For LaRh2As2 (P4/nmm), the biaxial strain in the (001) plane required for a volume per atom of 18.72 Å³ within 0.02 Å³ is located by successive PBE runs in Quantum ESPRESSO 7.5. Calculations are available only at the following settings: -1.5, -0.75, 0, +0.75 and +1.5 %.

An initial run at +1.5 % gives 19.20 Å³. The result so far is too high. Given that stretching a crystal usually gives it more volume, +0.75 % is chosen next and yields 19.07 Å³. The linear estimate is −1.27 %. The nearest setting, −1.5 %, is calculated next and gives 18.71 Å³. The target of 18.72 Å³ is thus reached within tolerance after three runs.